**Searching crystals that contain tellurium for a given band gap**

Among 8 crystals that contain tellurium, we seek a band gap of 2.427 eV, allowing a deviation of 0.100 eV. Calculations with N12-SX in VASP 6.6.1 proceed one candidate at a time. Each candidate comes with a known mean atomic mass, listed here.

```json
[
  {"candidate": "BiTe (rock salt)", "mean atomic mass (u)": 168.3},
  {"candidate": "AlTe (rock salt)", "mean atomic mass (u)": 77.3},
  {"candidate": "KLiZnTe2 (I-4m2)", "mean atomic mass (u)": 73.3},
  {"candidate": "KLiHgTe2 (I-4m2)", "mean atomic mass (u)": 100.4},
  {"candidate": "KLiCdTe2 (I-4m2)", "mean atomic mass (u)": 82.7},
  {"candidate": "KLiMgTe2 (I-4m2)", "mean atomic mass (u)": 65.1},
  {"candidate": "InTe (rock salt)", "mean atomic mass (u)": 121.2},
  {"candidate": "ZnTe (rock salt)", "mean atomic mass (u)": 96.5}
]
```

The choice of the next candidate follows a trend seen in earlier results for crystals that contain tellurium: a higher mean atomic mass mostly comes with a smaller band gap.

For ZnTe, our first candidate, the calculation yields 0.000 eV.

The value lies below the target. We therefore choose KLiMgTe2, with a lower mean atomic mass of 65.1 u, and obtain 3.126 eV.

A linear estimate from the last two results places the target near a mean atomic mass of 72.1 u. We take KLiZnTe2, the closest of those left at 73.3 u, and obtain 2.425 eV.

This is the crystal the search looks for, and the search ends after three runs.